# How a crystal with a target minimum direct gap is picked out from crystals that contain tantalum

Among 9 crystals that contain tantalum, the one with a minimum direct gap of 3.99 eV is to be found, to within 0.10 eV. The candidates are calculated one at a time in VASP with PBEsol. From earlier calculations, the mean nearest-neighbour distance is already available for every candidate. These values are shown below.

```
candidate   structure  mean nearest-neighbour distance (Å)
LaTaO4          P-4m2                               2.1585
Li3TaNb2O9       Cmmm                               2.0132
Sr2TaInO6        C2/m                               2.1020
Sc3TaO7        C222_1                               2.0155
Li2TaNbO6      P4/mmm                               2.1147
CaTaNO2        P4/mmm                               2.1533
YTaO4           P-4m2                               2.0973
Li2TaPO6           R3                               1.7906
SrTaNO2          Pmm2                               2.1310
```

For crystals that contain tantalum, the mean nearest-neighbour distance and the minimum direct gap have mostly moved in opposite directions in earlier results: a larger mean nearest-neighbour distance went with a smaller minimum direct gap. The next candidate is chosen on this basis.

The search is started with SrTaNO2. Its minimum direct gap comes out as 0.93 eV. This result is too low, so a crystal with a smaller mean nearest-neighbour distance is chosen next: Li3TaNb2O9, whose mean nearest-neighbour distance is 2.0132 Å. It gives 2.05 eV. A linear estimate from the last two results gives a mean nearest-neighbour distance of about 1.8092 Å for the target. Among those left, Li2TaPO6 is nearest with 1.7906 Å. It gives 4.03 eV. The target, 3.99 eV, is met within the tolerance, so the search ends with this crystal after three runs.